The question addressed is at which biaxial strain in the (110) plane the band gap of Ga3SbP2 (I-4m2) comes to 0.899 eV, within 0.020 eV. It is answered with HSE06@PBE calculations in GPAW 26.7.0. The calculations were performed on structures relaxed in advance with PBEsol. Calculations can be carried out at -4.5, -3, -1.5 and 0 % and at no other settings.

The search is started at 0 %, where 1.232 eV is obtained. The first run was made at one end of the available settings, and its value was too high. Only settings on one side remain, so -1.5 % was run next. It gave 1.165 eV. As the last step fell short, the search continues in the same direction at -4.5 %, where 0.912 eV is found. This lies within the tolerance of the target, and the search is stopped here.